The Debye temperature of 12 crystals that contain sodium is calculated one candidate at a time, with LDA in VASP, until one reaches 302.2 K within 20.0 K. Known mean atomic mass of the candidates:

```
candidate,structure,mean atomic mass (u)
KNaTe,P4/nmm,63
NaTaO3,cubic perovskite,50
Na5Li3Te4,P-43m,54
NaTaSeS,P-6m2,79
NaTlF4,R-3m,51
NaMoSe3,cubic perovskite,71
NaRhO2,R-3m,39
NaLi3H4,Pm-3m,6
NaLi2As,Heusler,28
NaInF4,R-3m,36
Ba6Na2BiSbO12,R-3,63
NaMoS3,cubic perovskite,43
```

For crystals that contain sodium, earlier results link a higher mean atomic mass to a lower Debye temperature in most cases. The choice follows this rule.

For Na5Li3Te4, the first candidate, the Debye temperature is 210.7 K.

The value falls short of the target, so the next candidate has a lower mean atomic mass. NaTaO3, at 50 u, gives 598.7 K.

The value lies above the target, so NaTlF4 is chosen for its higher mean atomic mass, 51 u. It yields 297.7 K.

This meets the target within the tolerance, so the search ends here with this crystal.